At which share of Si replaced by Sn does the lattice parameter a of Si (diamond) reach 5.86 Å, within 0.05 Å? I answered this with PBEsol calculations in GPAW. The only settings available for runs are 0, 37.5, 62.5, 87.5 and 100 %.

At 87.5 % the result is 6.39 Å. The result is too high. I made a second run at 100 % to find the direction, and it gives 6.52 Å. Drawing a straight line through the last two results puts the target near 37 %. So next is 37.5 %, giving 5.85 Å. The target of 5.86 Å is met within the tolerance, and the search stops.